# Finding the biaxial strain in the (0001) plane that gives La3AgIr8 (R3m) the wanted mean nearest-neighbour distance

For La3AgIr8 (R3m), we search for the biaxial strain in the (0001) plane that gives a mean nearest-neighbour distance of 2.7759 Å within 0.0005 Å, calculating each setting with PBEsol in the unnamed code. Keep in mind that calculations are available only at -0.75, 0, +0.75 and +1.5 %, so the answer has to be one of these settings.

Starting at 0 %, we find 2.7723 Å. So far the result is too low. Recall that stretching a crystal usually moves its atoms apart. Following that, we try +1.5 % next and obtain 2.7770 Å. Since 0 % and +1.5 % bracket the target, the next run is at +0.75 %, in between. We obtain 2.7746 Å. There is no setting that works. The target of 2.7759 Å falls between the results of the neighbouring settings +0.75 % and +1.5 %, and neither result is close enough. We take +1.5 %, the closer of the two, which gives 2.7770 Å. Connecting the two results with a straight line, the target is reached at about +1.16 %.